The question here is at which pressure the band gap of PI3 (R-3) reaches 2.76 eV, to within 0.05 eV. We answer it with GLLB-SC calculations in GPAW 26.7.0. Before these calculations, the structures had been relaxed with another method, r2SCAN+D3(BJ). Keep in mind that the search is limited to the settings 0, 2, 4 and 8 GPa, because runs can only be carried out at these.

At 0 GPa, the starting point, the calculation yields 3.08 eV. With the starting setting at one extreme and its result too high, the remaining options all lay in one direction. Following that direction, 4 GPa was run next and gave 2.52 eV.

The last two runs define a straight line, and it meets the target at about 2.3 GPa. Since 2 GPa is the nearest setting we can use, we run there and find 2.79 eV. That is close enough to the target of 2.76 eV, and no further runs were needed. In total the search took three runs.